Suppose we need a band gap of 3.661 eV, within 0.100 eV, and have 13 crystals of space group Cm to choose from. Using PBE in CP2K, we calculate the band gap of one candidate after another. All structures had first been relaxed with a separate method, PBEsol. We already have the mean atomic mass for all of them, as listed below.

```
candidate   mean atomic mass (u)
TiTa2VSi8                   57.1
ScAl2GaO6                   26.5
Ga2Sb2As3P                  79.8
NbW3Si6Ge2                  79.8
AlIn2BSb4                   94.3
YScIn2N4                    52.4
SiGeN2O                     28.9
Hg2SeS                     128.1
Si4Ge5Sn                    59.4
ZnGe2SnN4                   48.2
TiSn3Se2S6                  62.9
Ga2CdSnSb4                 107.2
K4AgAuP2                    65.4
```

For crystals of space group Cm, earlier results suggest that the band gap is mostly smaller when the mean atomic mass is higher. We let this guide the search.

First comes Ga2CdSnSb4: 0.000 eV.

Since the value is too low, the next candidate has a lower mean atomic mass: SiGeN2O with 28.9 u, giving 3.646 eV.

This crystal meets the target within the tolerance, and the search ends after two runs.